### Density among crystals that contain palladium

The task is to find a crystal with a density of 5.156 g/cm³, within 0.200 g/cm³, among 14 crystals that contain palladium. The density of each candidate is computed separately with PBE in VASP. The mean atomic mass is already known for each candidate:

```
candidate    structure  mean atomic mass (u)
CaPd2Ge2        I4/mmm                    80
Pd4Si3Ge            R3                    73
Cs2AuPdF6        Fm-3m                    68
Fe2NiPdB2         Fmm2                    50
Pd5SnBi            R3m                   123
NiPd2Si6        I4/mmm                    49
CuPd             P-3m1                    85
PdSi              Pnma                    67
Fe2Co2NiPd      P4/mmm                    66
AgAuPdBi          R-3m                   155
Co3Ni2Pd         P-3m1                    67
MnFe3Ni2Pd2       P4mm                    69
MnNiPdGe         F-43m                    73
Al4CuPd         P4/mmm                    46
```

In earlier results for crystals that contain palladium, crystals with a higher mean atomic mass mostly have a higher density. This rule, which applies to crystals that contain palladium, directs the search. A first calculation, for Al4CuPd, yields a density of 4.514 g/cm³. This is too low, so a crystal with a higher mean atomic mass is tried next: Fe2NiPdB2, whose mean atomic mass is 50 u. It gives 8.412 g/cm³. The result exceeds the target. We therefore choose NiPd2Si6, whose mean atomic mass is lower (49 u), and obtain 5.286 g/cm³. Since this agrees with the target 5.156 g/cm³, the crystal sought has been found.